## Finding the biaxial strain in the (0001) plane that gives Bi2Te3 (R-3m) a target band gap

This entry searches for the biaxial strain in the (0001) plane at which Bi2Te3 (R-3m) has a band gap of 0.30 eV, within 0.01 eV. All runs use LDA in CP2K. Runs are available only at -2.25, -1.5, -0.75 and 0 %.

At 0 %, the first run gives 0.15 eV.

The first run sat at an extreme setting and came out too low. That leaves settings on one side only. −0.75 % is next. It gives 0.20 eV.

By a straight line through the last two results, the target lies near −2.25 %. So the next run is at −2.25 %. It gives 0.30 eV.

That is close enough to 0.30 eV. Search done after three runs.